Screening crystals of space group P3m1 for a wanted value of the minimum optical phonon frequency

Out of 10 crystals of space group P3m1 we seek one whose minimum optical phonon frequency is 44.2 cm⁻¹ to within 1.0 cm⁻¹, computing the minimum optical phonon frequency for one candidate at a time with LDA in SIESTA. Before the search starts, the mean nearest-neighbour distance of the candidates is already available from earlier calculations. The values are collected here.

```
candidate  mean nearest-neighbour distance (Å)
AlCuTe2                                   2.54
MgZnSbI                                   2.64
Cd4TeSe2S                                 2.59
MgZnPI                                    2.41
ZnCdHgSe3                                 2.51
ZnCdHgTe3                                 2.68
Ga2SiTe                                   2.47
InAlN2                                    1.94
Zn3CdO4                                   1.97
ZnCdHgS3                                  2.39
```

In earlier results for crystals of space group P3m1, those with a larger mean nearest-neighbour distance mostly had a lower minimum optical phonon frequency. This trend is used to decide which candidate to try next. The first run is for AlCuTe2 and gives 31.6 cm⁻¹. Because the last result falls short of the target, Ga2SiTe is taken next for its smaller mean nearest-neighbour distance of 2.47 Å. Its result is 42.6 cm⁻¹. The value is too low. We move to a smaller mean nearest-neighbour distance and take MgZnPI (2.41 Å), which gives 36.5 cm⁻¹. This runs against the rule of thumb: the result for MgZnPI lies further from the target. The mean nearest-neighbour distance is therefore not the only thing that matters, and the search proceeds. Since the value is too low, the next crystal should have a smaller mean nearest-neighbour distance. The choice is ZnCdHgS3, at 2.39 Å, and it yields 20.0 cm⁻¹. The result for ZnCdHgS3 moved away from the target, against the rule of thumb, so the mean nearest-neighbour distance is not all that counts. The search continues. Since the value is too low, the next crystal should have a smaller mean nearest-neighbour distance. The choice is Zn3CdO4, at 1.97 Å, and it yields 44.0 cm⁻¹. With this the search is complete. This crystal meets the target of 44.2 cm⁻¹ within the tolerance.